# A search of crystals that contain indium for a target band gap

The task is to find, among 10 crystals that contain indium, a crystal whose band gap is 0.292 eV, allowing a deviation of 0.060 eV. We calculate the candidates one after another with LDA in CP2K. We already know the mean atomic mass of all candidates. It is listed below.

```
candidate   structure  mean atomic mass (u)
AlIn3N4          Cmmm                  53.4
YIn         CsCl type                 101.9
AlGaIn2As4      P-42m                  78.3
In3Sb2As         Imm2                 110.5
AlIn2As3         P3m1                  80.2
ScAlInN3           Cc                  38.1
YInP2          P4/mmm                  66.4
Zn2GaIn3O8         Cm                  48.1
InSe         P6_3/mmc                  96.9
Sc2AlInN4        C2/m                  36.0
```

It helps to know a trend seen in earlier results for crystals that contain indium: a higher mean atomic mass usually comes with a smaller band gap. We rely on this trend when picking candidates. For the first run we choose AlIn2As3, and obtain 0.180 eV. Because this is too low, the next run is for AlGaIn2As4, a crystal with a lower mean atomic mass (78.3 u). It yields 0.246 eV. Its value matches the target of 0.292 eV within the tolerance, so this crystal is the one we sought.